**Finding a crystal of the required effective electron mass among crystals of space group P-3m1**

Which of these 9 crystals of space group P-3m1 comes to an effective electron mass of 0.7 mₑ within 0.1 mₑ? Candidates are taken one at a time, with r2SCAN calculations in VASP. From earlier work, the band gap of each candidate is as follows.

```json
[
  {"candidate": "CaZn2P2", "band gap (eV)": 1.12},
  {"candidate": "Cs3As2I9", "band gap (eV)": 1.54},
  {"candidate": "Zr2HfO6", "band gap (eV)": 3.95},
  {"candidate": "Zr2As2S", "band gap (eV)": 0.71},
  {"candidate": "Cs3Sr2PbCl9", "band gap (eV)": 4.99},
  {"candidate": "Sr2CaO3", "band gap (eV)": 3.81},
  {"candidate": "SrAl2C2", "band gap (eV)": 0.68},
  {"candidate": "Ga2O3", "band gap (eV)": 2.96},
  {"candidate": "Ca3HfTi2O9", "band gap (eV)": 2.77}
]
```

The choice is steered by earlier results for crystals of space group P-3m1, in which band gap and effective electron mass mostly rise together, a larger band gap going with a larger effective electron mass.

First up is CaZn2P2, which gives 0.3 mₑ. Below target, hence a candidate with a larger band gap: Sr2CaO3, with 3.81 eV, giving 0.5 mₑ. The value falls short, so we pick Cs3Sr2PbCl9, with a larger band gap of 4.99 eV. Result: 0.8 mₑ. This crystal meets the target of 0.7 mₑ, so no further candidates need checking.